You vary the biaxial strain in the (001) plane for Pb5Te2Se3 (C2/m) until its density comes to 8.321 g/cm³ within 0.010 g/cm³. The calculations run in VASP 6.6.1 with PBEsol. For this task, you pick your runs from -1, -0.5, 0, +0.5 and +1 % and from nothing else.

You start at 0 % and obtain 8.369 g/cm³. The current value is too high. From physics we know that stretching a crystal usually lowers its density, so +0.5 % is the sensible next choice. It yields 8.318 g/cm³.

With this result the search is complete. The interpolated setting for exactly 8.321 g/cm³ is about +0.471 %.